Task: set the strain along [0001] under uniaxial stress so that the transverse strain of In2AsP (R3m) is 0.14 %, within 0.03 %. Method: GFN1-xTB. Program: tblite 0.8.0. Runs are possible only at -1, -0.5, +0.5 and +1 %.

The first run, at +0.5 %, gives -0.15 %.
The value so far is too low. Since a crystal that is stretched in one direction usually shrinks across it, the next setting is -0.5 %. It gives 0.16 %.
The result is close enough to the target. No further run is needed.
Interpolating between runs, the setting for exactly 0.14 % is about -0.435 %.